### Required biaxial strain in the (0001) plane for a given volume per atom of Ti4C3N (R-3m)

I want to know at what biaxial strain in the (0001) plane the volume per atom of Ti4C3N (R-3m) comes to 9.63 Å³, within 0.02 Å³, and I determine this from AM05 calculations run in VASP. My runs are limited to -0.75, 0, +0.75 and +1.5 %.

My first setting was 0 %, which gives 9.72 Å³. Status: the value is too high. From physics, stretching a crystal usually gives it more volume. I therefore ran -0.75 % next, which returned 9.62 Å³. This is close enough to the target of 9.63 Å³, and the search ends after two runs.